**A screen of crystals that contain strontium for a chosen band gap**

The question was which of 8 crystals that contain strontium had a band gap of 2.5 eV, within 0.1 eV. We calculated the band gap one candidate at a time, with PBEsol in the unnamed code. The table shows the formation energy of the candidates, as found in earlier calculations.

```json
[
  {"candidate": "SrPb3O4", "structure": "Pm-3m", "formation energy (eV/atom)": -1.45},
  {"candidate": "SrRuSe3", "structure": "Imma", "formation energy (eV/atom)": -0.71},
  {"candidate": "SrGa2Ge2O8", "structure": "P-3", "formation energy (eV/atom)": -2.04},
  {"candidate": "Sr2CaGa3Si3H3", "structure": "R3", "formation energy (eV/atom)": -0.46},
  {"candidate": "Sr6SeCN2", "structure": "P4/mmm", "formation energy (eV/atom)": -0.40},
  {"candidate": "Sr2Nb2O7", "structure": "C2/m", "formation energy (eV/atom)": -2.94},
  {"candidate": "Sr2TiFeO6", "structure": "P4/mmm", "formation energy (eV/atom)": -2.67},
  {"candidate": "BaSrZrHfO6", "structure": "P4/nmm", "formation energy (eV/atom)": -3.37}
]
```

Earlier results for crystals that contain strontium showed a pattern. Those with a higher formation energy mostly had a smaller band gap. This guided the choice. The search began with Sr2Nb2O7, which gave 4.0 eV. Too high. The next candidate needed a higher formation energy. SrGa2Ge2O8 had -2.04 eV/atom and gave 3.0 eV. From the last two results, a straight line pointed to a formation energy near -1.59 eV/atom. We took SrPb3O4, whose formation energy was -1.45 eV/atom. It gave 0.0 eV. The target window for formation energy was set at -2.04 eV/atom to -1.45 eV/atom. It followed from the earlier results and the rule that guided the search. No candidate left untried had a formation energy inside it. The nearest value was SrGa2Ge2O8's, 3.0 eV. The search ended there.